### Screening of crystals of two elements for a given longitudinal speed of sound

Which of 9 crystals of two elements has a longitudinal speed of sound of 2.608 km/s, within 0.090 km/s? Longitudinal speed of sound is calculated for one candidate at a time with BLYP+D3(BJ) in SIESTA 5.4.2.

Mean atomic mass is already known for each candidate:

| candidate | mean atomic mass (u) |
|---|---|
| Mg3Bi2 (P-3m1) | 98.17 |
| ZnTe (P6_222) | 96.49 |
| Mg3Sb2 (P-3m1) | 63.29 |
| HgTe (P3_221) | 164.09 |
| Sr2Si (antifluorite) | 67.78 |
| MgTe (rock salt) | 75.95 |
| Ba2Si (antifluorite) | 100.92 |
| Mg3As2 (P-3m1) | 44.55 |
| Mg2Si (antifluorite) | 25.56 |

The choice of the next candidate follows a trend seen in earlier results for crystals of two elements: a higher mean atomic mass mostly comes with a lower longitudinal speed of sound. The first candidate is Mg3Bi2. Its longitudinal speed of sound is 3.397 km/s. Above target. A candidate with a higher mean atomic mass is taken: Ba2Si, mean atomic mass = 100.92 u, giving 3.056 km/s. The value is too high. HgTe, whose mean atomic mass is higher at 164.09 u, is calculated next and gives 2.665 km/s. This is the crystal being searched for, and the search ends.